It is to be determined at which share of Cl replaced by Br the lattice parameter c of AcClO (P4/nmm) is 7.433 Å, with a tolerance of 0.020 Å. PBEsol calculations in the unnamed plane-wave code are used for this. Only the settings 0, 25, 50, 75 and 100 % are available for the runs.

A first run was made at 0 %, giving 7.039 Å. The first run used an extreme setting and gave too low a value. The search can therefore proceed in one direction only, and 50 % is selected next. The result is 7.269 Å.

A straight line through the last two runs reaches the target at about 86 %. The nearest available setting, 75 %, was run next and gave 7.351 Å. The linear estimate based on the last two runs is about 100 %. Since 100 % is the nearest available setting, it was chosen, giving 7.432 Å. The value is accepted, since it falls within the tolerance of the target. The search ends after four runs.